**A target surface energy among films that contain lead**

The search covers 10 films that contain lead and seeks a surface energy of 0.514 J/m², within 0.010 J/m². Each step is one LDA calculation in GPAW 26.7.0.

The mean nearest-neighbour distance of each candidate is known from earlier calculations and listed below.

```
candidate        crystal structure    film  mean nearest-neighbour distance (Å)
PbSe(110)                rock salt  14.9 Å                                2.922
TlPb(11-20)                   R-3m   6.9 Å                                3.191
TaPbSe2(11-20)               P-6m2   8.5 Å                                2.616
Pb2TeSe(11-20)                R-3m   6.6 Å                                2.981
Na3Pb2(010)                   Cmmm   7.9 Å                                3.228
CsPbBr3(100)                I4/mcm  11.9 Å                                2.996
Pb3TeSeS(11-20)               P3m1   6.4 Å                                2.741
SnPb2TeSe2(110)             I4/mmm   9.2 Å                                2.946
Pb3SeS2(11-20)               P-3m1   6.3 Å                                2.856
Tl3Pb(0001)               P6_3/mmc  11.2 Å                                3.317
```

For films that contain lead, a larger mean nearest-neighbour distance has mostly gone with a lower surface energy in earlier results, and the choice follows this.

For Pb3SeS2(11-20), the first candidate, the surface energy is 0.699 J/m².

To lower the result, the next crystal has a larger mean nearest-neighbour distance: CsPbBr3(100), 2.996 Å, giving 0.182 J/m².

A straight line through the last two results puts the target at a mean nearest-neighbour distance of about 2.906 Å. Of those left, PbSe(110) (2.922 Å) is nearest and gives 0.548 J/m².

The last two results give a linear estimate of about 2.929 Å for the mean nearest-neighbour distance. Among the rest, SnPb2TeSe2(110) (2.946 Å) is nearest. It gives 0.361 J/m².

After four runs, the search ends without a match. The results so far and the rule that guided the search put the wanted mean nearest-neighbour distance between 2.922 Å and 2.946 Å, but no untried candidate falls in that range. The closest result was that of PbSe(110), at 0.548 J/m².